The lattice parameter b of Bi2Sb2Te3Se3 (Cm) as a function of share of Te replaced by S, and where it hits the target

At which share of Te replaced by S does the lattice parameter b of Bi2Sb2Te3Se3 (Cm) reach 4.203 Å, within 0.010 Å? We answer this with PBE+D3(BJ) calculations in VASP. We can only run the calculations at 0, 16.7, 66.7, 83.3 and 100 %.

Run one is at 83.3 %. It gives 4.040 Å.

Since the value is too low and one run cannot tell the direction, we also run at 16.7 %. The result is 4.176 Å.

A linear estimate based on the last two runs gives 3 %. Next is 0 %, the closest available setting, with a result of 4.206 Å.

The value lies within the tolerance of the target, so no further runs are needed.